Using VASP and PBEsol, a series of runs was performed on AlInCdO4 (R3m) to locate the biaxial strain in the (11-20) plane at which its density equals 6.054 g/cm³ within 0.008 g/cm³. Only the following settings can be computed: -1.6, -0.8, 0, +0.8 and +1.6 %.

A first calculation at 0 % gives a value of 6.149 g/cm³. The result up to this point is too high. Given that stretching a crystal usually lowers its density, the setting +1.6 % is taken next, and it gives 6.059 g/cm³. This value meets the target within the tolerance, and the search is therefore complete.